For BaSrZrTiO6 (F-43m), we search for the biaxial strain in the (001) plane at which the density equals 5.593 g/cm³ within 0.010 g/cm³. All runs use MACE-MPA-0 in MACE 0.3.16. Only -2, -1, 0, +1 and +2 % are available as settings for the runs.

We start at 0 % and obtain 5.519 g/cm³. The current result is too low. We use the fact that stretching a crystal usually lowers its density and choose −2 % as the next setting. This run gives 5.667 g/cm³. Through the last two results, a straight line hits the target near −1.0 %. At −1 %, the nearest setting we can use, we get 5.593 g/cm³. The result meets the target 5.593 g/cm³ within the tolerance, and we stop here after three runs.